**Finding a target maximum zone-centre phonon frequency without LO shift among crystals that contain zirconium**

Among 11 crystals that contain zirconium, which one has a maximum zone-centre phonon frequency without LO shift of 346 cm⁻¹ to within 10 cm⁻¹? We calculate the maximum zone-centre phonon frequency without LO shift with PET-MAD-S 1.6 in UPET, taking one candidate at a time. The following table gives the volume per atom for each candidate. All values come from earlier calculations.

| candidate | structure | volume per atom (Å³) |
|---|---|---|
| Zr2HfCN2 | Immm | 12.29 |
| Zr3Sn3N8 | Imm2 | 13.39 |
| BaZrSeO2 | P4/mmm | 19.55 |
| ZrSeSN2 | I-4m2 | 15.88 |
| ZrCuPb2 | P4/nmm | 21.75 |
| Zr2HfNb2N5 | R3m | 11.55 |
| ZrSi2 | Fddd | 16.66 |
| Zr2RuC | P6_3/mmc | 15.65 |
| BaZrO3 | cubic perovskite | 14.84 |
| Zr2W3N5 | P-6m2 | 10.94 |
| ZrTi4N5 | C2/m | 10.11 |

We know from earlier results that, within crystals that contain zirconium, a larger volume per atom usually comes with a lower maximum zone-centre phonon frequency without LO shift, and we let this guide the choice.

1. For ZrCuPb2, the first candidate, the calculation yields 159 cm⁻¹.
2. This is too low, so the next candidate should have a smaller volume per atom. We take ZrSi2, with a volume per atom of 16.66 Å³, and obtain 348 cm⁻¹.

With this value inside the tolerance, the search is complete after two runs, and this crystal is the one sought.